We search 11 films with (110) faces for one whose ionisation energy equals 9.78 eV within 0.10 eV. Each candidate in turn gets a calculation with PBEsol in VASP 6.6.1.

For each candidate, the band gap is already known from earlier calculations:

| candidate | crystal structure | film | band gap (eV) |
|---|---|---|---|
| Al3P2N(110) | – | 12 Å, N at the surface | 0.5 |
| MgWO4(110) | I4_1/amd | 9.5 Å | 3.9 |
| AlP(110) | zinc blende | 17.4 Å | 1.0 |
| ZrO2(110) | I4_1/amd | 7.1 Å | 3.3 |
| ZnSe(110) | zinc blende | 10.1 Å | 1.8 |
| Mg4ZnO5(110) | I4/mmm | 4.2 Å | 2.4 |
| SnSe(110) | rock salt | 8.4 Å | 0.6 |
| AlAgS2(110) | I-42d | 4.0 Å | 2.7 |
| LiAlF4(110) | P-43m | 11.7 Å | 6.5 |
| InP(110) | zinc blende | 12.5 Å | 1.1 |
| CdSe(110) | zinc blende | 6.5 Å | 1.5 |

Earlier results for films with (110) faces show that those with a larger band gap mostly have a higher ionisation energy, and this guides the choice of the next candidate. For ZnSe(110), the first candidate, the calculated ionisation energy is 5.67 eV. A larger band gap should raise the value, so we try MgWO4(110) (3.9 eV) and find 7.27 eV. Too low, so we pick a crystal with a larger band gap, namely LiAlF4(110) at 6.5 eV. It yields 9.72 eV. With this result, the search has found the crystal it needs.